Problem: determine the pressure that gives Si (R-3) a lattice parameter a of 9.1819 Å ± 0.0100 Å. Method: PET-OMAD-S, as run in UPET. Only the settings 0, 2.5, 5 and 7.5 GPa can be computed.

The first run, at 2.5 GPa, gives 9.3006 Å.

So far the value is too high. It is known that pressure usually shortens the lattice parameters. The search therefore moves to 7.5 GPa, with the result 9.1782 Å.

With 9.1782 Å at 7.5 GPa, the target of 9.1819 Å is met. In all, two runs were made.

Interpolation between the calculated points puts exactly 9.1819 Å near 7.35 GPa.